Target: a band gap of 2.43 eV for Mg2SiGeN4 (Pc), within 0.04 eV, reached by adjusting the share of Mg replaced by Zn. Each run is a PBE calculation in VASP 6.6.1. Only the settings 0, 25, 50, 75 and 100 % can be used for runs.

At 75 %, the first result is 2.72 eV.

The result exceeds the target. To learn the direction, a second run is made at 100 %. It gives 2.46 eV.

This result lies within the tolerance, so no further runs are needed. Total: two runs.